Out of 12 crystals that contain aluminium, one with a minimum direct gap of 1.2 eV is wanted, within 0.1 eV. The minimum direct gap of each candidate is calculated separately, with revPBE in Quantum ESPRESSO. Before these calculations, the structures were relaxed with PBEsol.

Each candidate's mean atomic mass is already available and is shown in the table below.

| candidate | structure | mean atomic mass (u) |
|---|---|---|
| Sc2AlN3 | Immm | 26.5 |
| LaAl2BiO6 | I-42m | 49.8 |
| Al2InB2N5 | R3m | 26.0 |
| AlIn2P3 | Imm2 | 58.3 |
| AlIn3P4 | R3m | 61.9 |
| AlInCu2O4 | P2/m | 41.6 |
| Al4AsP3 | R3m | 34.5 |
| AlHO2 | Pnma | 15.0 |
| Al3Sb2P | I-4m2 | 59.2 |
| Al2GaInO6 | R3 | 33.5 |
| AlIn2Sb3 | Imm2 | 103.7 |
| LaAl2BiO6 | R32 | 49.8 |

Earlier results for crystals that contain aluminium show that those with a higher mean atomic mass mostly have a smaller minimum direct gap. This guides the choice of candidates. The search begins with Sc2AlN3. Its minimum direct gap is 1.7 eV. The result is above the target. We therefore move to a crystal with a higher mean atomic mass, namely Al2GaInO6 (33.5 u), which gives 3.3 eV. For Al2GaInO6, the value moved away from the target rather than toward it. The mean atomic mass is therefore not all that counts, and the search goes on. Since the value is too high, the next choice is AlIn3P4, with a higher mean atomic mass of 61.9 u. The result is 1.2 eV. That value is close enough to 1.2 eV, so this crystal is the one sought, found after three runs.